### Screening films with (110) faces for a target electron affinity

The aim is to find, among 13 films with (110) faces, one with an electron affinity of 2.693 eV, within 0.100 eV. We calculate the electron affinity for one candidate at a time with HSE06@PBE in GPAW. The crystal structures were relaxed with PBEsol before these calculations. Earlier calculations give the band gap of each candidate, listed below.

```
candidate	crystal structure	film	band gap (eV)
Pb2SeS(110)	P4/mmm	9.0 Å	1.02
SnO2(110)	rutile	16.8 Å	2.22
Li4PC2N3(110)	Amm2	8.0 Å	3.96
BaO(110)	rock salt	5.9 Å	2.30
SiGe2Sn(110)	I-42d	8.2 Å, H-capped	1.70
Cs3I2Br(110)	P4/mmm	9.4 Å	4.49
GaAs(110)	zinc blende	22.0 Å	1.40
LiAlF4(110)	P-43m	8.8 Å	8.92
MgSe(110)	zinc blende	4.2 Å	4.01
Cs2PtH6(110)	Fm-3m	12.5 Å	4.74
CsF(110)	rock salt	10.5 Å	6.13
SiC(110)	zinc blende	9.2 Å, H-capped	2.98
BN(110)	zinc blende	8.9 Å	3.78
```

Since earlier results for films with (110) faces show a larger band gap mostly going with a smaller electron affinity, the search follows that pattern when choosing candidates. We start with SnO2(110), which gives 6.502 eV. Too high. We move to a larger band gap and try CsF(110) (6.13 eV), which gives 0.689 eV. Drawing a straight line through the last two points, the target should sit near a band gap of 4.78 eV. Cs2PtH6(110) is nearest among those left, with 4.74 eV, and comes out at 1.170 eV. Too low. We move to a smaller band gap and try SiC(110) (2.98 eV), which gives 2.737 eV. This crystal is the one we were after, and the search ends.